The ionisation energy of single layers: selection of a crystal with the wanted value

Which of 11 single layers has an ionisation energy of 5.338 eV, within 0.100 eV? Candidates are calculated one after another with HSEsol in VASP. Prior to these calculations, the structures had been relaxed with PBE+D3(BJ). For each candidate, the band gap from previous calculations is shown in the table below.

| candidate | band gap (eV) |
|---|---|
| Cr2SiGeTe6 | 1.08 |
| NaBiCl4 | 3.69 |
| WSe2 | 2.21 |
| BiSb3Te6 | 1.09 |
| ZrSnS4 | 1.01 |
| Sb2TeSe2 | 1.21 |
| GeAsSe | 2.77 |
| AuI | 2.61 |
| MgAl2H8 | 5.88 |
| AsP | 1.25 |
| MoS2 | 2.41 |

For single layers, earlier calculations indicate that the ionisation energy is mostly higher where the band gap is larger. Candidates are selected with this in mind.

For MoS2, the first candidate, the ionisation energy comes out as 6.413 eV. Too high. A smaller band gap is chosen next, that of BiSb3Te6 (1.09 eV), which yields 5.350 eV. This crystal is therefore the one that was sought, and the search ends.